In this exercise I search 14 single layers for an electron affinity of 4.949 eV, within 0.100 eV, calculating one candidate at a time with PBEsol in Quantum ESPRESSO 7.5. Before these calculations, I relaxed the crystal structures with a different method, PBE.

Earlier calculations give the band gap for each candidate, as listed here.

| candidate | band gap (eV) |
|---|---|
| GeO | 2.99 |
| InCuSe2 | 0.94 |
| GeSn2S6 | 1.20 |
| WMoSe2S2 | 1.57 |
| NbIBrO | 0.87 |
| WMoTe2S2 | 1.27 |
| PtSnS4 | 1.19 |
| In2TeS | 1.29 |
| PbO | 2.47 |
| WMoSe4 | 1.47 |
| GeSiC2 | 2.26 |
| ZrSnS4 | 0.23 |
| Hf4PtSe2S8 | 0.97 |
| HgSnCl4 | 1.80 |

To pick candidates, I rely on what earlier results show for single layers: those with a larger band gap mostly have a smaller electron affinity.

My first calculation is for WMoSe2S2, which gives 3.945 eV. The result is below the target. I therefore choose Hf4PtSe2S8, with a smaller band gap of 0.97 eV, and get 4.993 eV. So this crystal is the one I wanted, and I stop here.